# Pressure and the lattice parameter a of Mn3Ni7PdPt (Pmmm)

Search log for Mn3Ni7PdPt (Pmmm): which pressure gives a lattice parameter a of 3.6927 Å, with a tolerance of 0.0020 Å? Each point is a PET-OMat-S calculation in UPET. Runs can be done at 0, 1.5, 3 and 6 GPa only.

Starting point 6 GPa yields 3.6515 Å. Current result is too low, and pressure usually shortens the lattice parameters. That points to 1.5 GPa, which comes out at 3.6820 Å. Fitting a straight line to the last pair of runs points to about −0.1 GPa. At 0 GPa, the nearest setting on offer, the result is 3.6919 Å. That is within tolerance, so the search stops here.